Question: at which share of Ag replaced by Cu does the lattice parameter a of ScAg (CsCl type) reach 3.3051 Å, within 0.0090 Å? We answer this with PBEsol calculations in VASP 6.6.1. Runs can be done at 0, 25, 50, 75 and 100 % and nowhere else. Any answer has to come from one of these settings.

At 75 %, the first calculation gives 3.2618 Å. The value is below the target. To find the direction, a second run is made at 100 %. The result is 3.2132 Å. Drawing a straight line through the last two results gives about 53 %. The next run is at 50 %, the nearest option. The result is 3.3062 Å. That is within the tolerance of the target. The search ends here.

All runs from this page are collected here. They appear in the order they were made.

| share replaced (%) | a (Å) |
|---|---|
| 75 | 3.2618 |
| 100 | 3.2132 |
| 50 | 3.3062 |